We look for a crystal with a transverse speed of sound of 4.158 km/s, give or take 0.060 km/s, among 10 crystals that contain tantalum. The calculations use r2SCAN in the unnamed code and are done for one candidate at a time. For each candidate, the volume per atom is available from earlier calculations, as listed here.

```
candidate      structure  volume per atom (Å³)
Ta2NbCN2           P-6m2                 11.01
TaVC2             P4/mmm                 10.18
TaN               I4_1md                 10.77
Ta2VB6              R-3m                  8.74
Sr2TiTaNi2As4       C222                 20.52
TiTaC2            P4/mmm                 10.65
Ta3Mo3CN5             P2                 10.49
K2TaSbO6           Fm-3m                 12.55
ZrTaC2            P4/mmm                 11.97
Ta2SiC            P4/mmm                 13.98
```

Earlier calculations on crystals that contain tantalum show that the transverse speed of sound mostly decreases as the volume per atom increases. This rule, which we apply only to crystals that contain tantalum, guides the choice.

For the first candidate, TaN, we obtain a transverse speed of sound of 4.243 km/s.

This is too high, so we turn to a crystal with a larger volume per atom: Ta2NbCN2, with 11.01 Å³. It gives 4.175 km/s.

This is the crystal we were looking for, so the search ends after two runs.